Search for a target band gap among crystals that contain yttrium

Calculations with r2SCAN in VASP 6.6.1 are used to find, among 14 crystals that contain yttrium, one whose band gap equals 4.72 eV within 0.20 eV. One candidate is calculated at a time.

For reference, the volumes per atom of the candidates, taken from earlier calculations, are as follows.

| candidate | volume per atom (Å³) |
|---|---|
| YAl2 (cubic Laves) | 20.2 |
| YIr (CsCl type) | 20.0 |
| LuYN2 (P-3m1) | 14.0 |
| YPdSn (half-Heusler) | 24.1 |
| YOF (P4/nmm) | 13.3 |
| YAl2InAs4 (P4/mmm) | 21.5 |
| YPt3 (Cu3Au type) | 17.2 |
| YSc4N5 (I4/m) | 12.1 |
| Y3ScZrHfO10 (Cm) | 15.0 |
| LuYAl2O6 (R3) | 11.2 |
| Y2Sc2InN5 (R3m) | 13.0 |
| YAlPd (P-62m) | 19.9 |
| Y2Hf2O7 (Fd-3m) | 12.9 |
| YAl3C3 (P6_3/mmc) | 12.5 |

The search draws on a tendency seen in earlier results for crystals that contain yttrium, where those with a larger volume per atom mostly have a smaller band gap.

1. The first candidate is YAlPd, with a band gap of 0.00 eV.
2. This result is too low. A crystal with a smaller volume per atom is therefore next. This is YSc4N5, with a volume per atom of 12.1 Å³. It gives 0.43 eV.
3. Since the result is below target, LuYAl2O6 is chosen for its smaller volume per atom of 11.2 Å³. It gives 4.82 eV.

This value lies within the tolerance, which identifies the crystal sought. The search stops after three runs.